Let's find a crystal among 13 crystals that contain lead whose band gap is 3.09 eV, within 0.10 eV. We run GPAW 26.7.0 with HSE06@PBE on one candidate at a time. We took the structures as relaxed with PBE and did not relax them again.

To guide the choice we have the mean atomic mass for all candidates, as listed here.

| candidate | mean atomic mass (u) |
|---|---|
| PbIBr (P4/nmm) | 138.0 |
| SrHf2PbO6 (P4mm) | 74.8 |
| WPb2O5 (Pnma) | 84.8 |
| SnPb2S4 (Ama2) | 94.5 |
| Ge3PbTe2SeS (Pm) | 98.9 |
| Cs2CdPbBr5Cl (P4/mmm) | 102.0 |
| CaAl4PbTe8 (P422) | 98.3 |
| TaAlPb2O6 (Pmm2) | 71.8 |
| PbSO4 (Pmn2_1) | 50.5 |
| Nb2PbO6 (R3) | 54.3 |
| Ta2PbO6 (R3) | 73.9 |
| SrHfSnPbO6 (Pmmm) | 68.8 |
| CsPbICl2 (Pmmm) | 107.6 |

Earlier results give a useful rule for crystals that contain lead: where the mean atomic mass is higher, the band gap is mostly smaller. We let this guide the choice.

We start with SrHf2PbO6, and its band gap comes out as 4.49 eV. Too high. Ge3PbTe2SeS, whose mean atomic mass is 98.9 u, is higher in mean atomic mass and gives 0.75 eV. Linearly, the last two results point to a mean atomic mass near 83.8 u. The closest candidate still open is WPb2O5 at 84.8 u, which gives 3.04 eV. This is the one, so we stop the search here.